**Pressure as a control parameter for the density of Sr3BiAs (Pm-3m)**

Calculations at the r2SCAN+SOC level with the unnamed plane-wave code were used to find the pressure for which the density of Sr3BiAs (Pm-3m) equals 5.093 g/cm³ to within 0.030 g/cm³. The search is limited to the values 0, 1.5, 3 and 4.5 GPa, at which calculations can be performed.

A value of 4.908 g/cm³ resulted from the initial run at 3 GPa. The value obtained so far was too low. Since pressure raises the density, the search moved to 4.5 GPa, which gave 5.082 g/cm³. Agreement within the tolerance was thereby reached after two runs, and the search was ended.